The aim is to find the biaxial strain in the (100) plane at which the density of TiNbAl6 (C2/m) reaches 4.252 g/cm³, within 0.010 g/cm³. This is determined by calculations with PET-MAD-S 1.6 in UPET 0.3.1. No settings other than -3.6, -2.4, -1.2 and 0 % are accessible to calculation.

At −2.4 %, the first run yields 4.163 g/cm³. At this stage the result was too low. It is known that stretching a crystal usually lowers its density. Accordingly, the search moved to −3.6 %, where the calculated value was 4.250 g/cm³. This result lies within the tolerance, and the search ended.